The task is to find the share of Cl replaced by I that brings the bulk modulus of NaCl (rock salt) to 22.0 GPa, within 0.5 GPa. Each run is a PBEsol calculation in VASP. Only the settings 0, 25, 75 and 100 % are open to us.

First run: at 100 %, the result is 17.4 GPa. The first run used an extreme setting. Its value is too low. Only settings on one side remain. The next run uses 25 %. It gives 22.3 GPa.

This meets the target within the tolerance. The search took two runs. Exactly 22.0 GPa would correspond to about 29.6 %, interpolated between the runs.